## Solving for the biaxial strain in the (001) plane at which Ti2SiGeO8 (Imm2) reaches a target mean nearest-neighbour distance

The biaxial strain in the (001) plane is varied for Ti2SiGeO8 (Imm2). The aim is a mean nearest-neighbour distance of 1.8136 Å, with a tolerance of 0.0010 Å. ABINIT 10.8.3 computes each run with PBEsol. Only the following settings can be computed: -3, -2, -1 and 0 %.

We start at 0 %. The result is 1.8369 Å. The value so far is too high. We know that stretching a crystal usually moves its atoms apart. The next setting is therefore -1 %. It gives 1.8294 Å.

A linear estimate puts the target at about -3.1 %. The closest setting we can use is -3 %. This yields 1.8137 Å. That lies within the tolerance. The search took three runs.

All runs from the steps above are collected below in the order in which they were made.

\begin{tabular}{lr}
\hline
strain (\%) & mean nearest-neighbour distance (Å) \\
\hline
0 & 1.8369 \\
-1 & 1.8294 \\
-3 & 1.8137 \\
\hline
\end{tabular}